# Biaxial strain in the (010) plane required for a given minimum direct gap of V2CdO6 (C2/m)

Problem: find the biaxial strain in the (010) plane at which the minimum direct gap of V2CdO6 (C2/m) reaches 2.373 eV within 0.010 eV. The minimum direct gap is calculated with PBEsol in GPAW 26.7.0. Calculations are available only at the following settings: 0, +1, +2 and +3 %.

At 0 % the calculation yields 2.185 eV.

An extreme setting was used first and gave a value below the target. The search is thus confined to the settings on the opposite side, of which +1 % is taken next. It yields 2.265 eV.

From the last two runs a linear estimate gives about +2.4 %, so the next run is at +2 %, the nearest setting to it. It returns 2.309 eV.

A straight line through the last two runs reaches the target at about +3.5 %. The nearest available setting is +3 %, which gives 2.378 eV.

The tolerance is met, and no further runs are needed. The search took four runs.